**A search of crystals of space group P-42m for a given density**

The question to be answered is which of 11 crystals of space group P-42m has a density of 5.391 g/cm³, within 0.060 g/cm³. The density is calculated for one candidate at a time with PBE in CP2K 2026.2. The mean atomic mass of each candidate is already known and is listed below.

```
candidate  mean atomic mass (u)
YScAl2N4                   30.5
Y2GaInN4                   52.3
Zn4TeSe2O                  70.4
ScAl2GaN4                  28.1
Si2Ge5C                    53.9
AlGa2AsN4                  37.2
MgCd5As4                   88.6
ZrHf2TiS8                  62.7
GaInB2N4                   32.8
Y2ScAlN4                   38.2
Zr3HfS8                    59.1
```

The selection is guided by earlier results for crystals of space group P-42m, in which a higher mean atomic mass mostly accompanies a higher density.

ScAl2GaN4 is calculated first. The result is 3.917 g/cm³. This is too low, so a crystal with a higher mean atomic mass is taken next: Zn4TeSe2O, whose mean atomic mass is 70.4 u. It gives 5.380 g/cm³. The search is concluded here, as this crystal gives the required value.